At which pressure does LaAlO3 (R-3c) reach a minimum direct gap of 3.938 eV, within 0.007 eV? Runs with PBEsol in VASP 6.6.1 answer this. The grid of settings is fixed at 0, 3, 6 and 12 GPa, so every run has to use one of these.

Starting at 6 GPa: 3.907 eV.

Below target. One run does not show which way to go, so 0 GPa is tried next: 3.977 eV.

Drawing a line through the last two results gives about 3.3 GPa. At 3 GPa the result is 3.942 eV.

Close enough to the target of 3.938 eV. Search finished.